The task is to find, among 15 bismuth-doped crystals, a crystal with a substitution energy of 8.10 eV within 0.30 eV. We use PET-OMat-S in UPET 0.3.1 and treat the candidates one by one.

Previous calculations provide the distance to the site's neighbours of all candidates, and the following table summarizes them.

| candidate | crystal structure | defect | mean distance to neighbours (Å) |
|---|---|---|---|
| Mg4TeS3 | Pm | Bi-doped, cell of 32 atoms | 2.8491 |
| FeNi3 | Cu3Au type | Bi-doped, cell of 32 atoms | 2.6433 |
| Ta2O5 | C2/c | Bi-doped, cell of 28 atoms | 2.1308 |
| TaAs | I4_1md | Bi-doped, cell of 36 atoms | 2.7761 |
| Si2Ge3SnN8 | Pm | Bi-doped, cell of 28 atoms | 2.1671 |
| Sr3SnO | Pm-3m | Bi-doped, cell of 35 atoms | 3.7129 |
| MgZnO2 | R-3m | Bi-doped, cell of 32 atoms | 2.3641 |
| Hf2Nb2CN3 | Pm | Bi-doped, cell of 32 atoms | 2.4295 |
| HfSi2SnO8 | I-4m2 | Bi-doped, cell of 36 atoms | 2.0750 |
| Ge7Sn | P3m1 | Bi-doped, cell of 32 atoms | 2.7501 |
| PbI2 | – | Bi-doped, sheet, cell of 36 atoms | 3.1340 |
| ZrTi3N4 | Cmmm | Bi-doped, cell of 32 atoms | 2.3544 |
| Zn3SeS2 | P3m1 | Bi-doped, cell of 48 atoms | 2.6408 |
| TiSnS4 | Imma | Bi-doped, cell of 36 atoms | 2.7612 |
| In2Pt | antifluorite | Bi-doped, cell of 24 atoms | 2.8593 |

The choice of the next candidate follows a trend seen in earlier results for bismuth-doped crystals: a larger distance to the site's neighbours mostly comes with a lower substitution energy. The first candidate is Bi-doped MgZnO2, and its substitution energy comes out as 3.76 eV. We are below the target and move to Bi-doped HfSi2SnO8, whose distance to the site's neighbours of 2.0750 Å is smaller. This gives 8.82 eV. A straight line through the last two results puts the target at a distance to the site's neighbours of about 2.1161 Å. Among the remaining candidates, Bi-doped Ta2O5 comes nearest (2.1308 Å), and it gives 7.89 eV. The result meets the target of 8.10 eV, so this crystal is the one sought.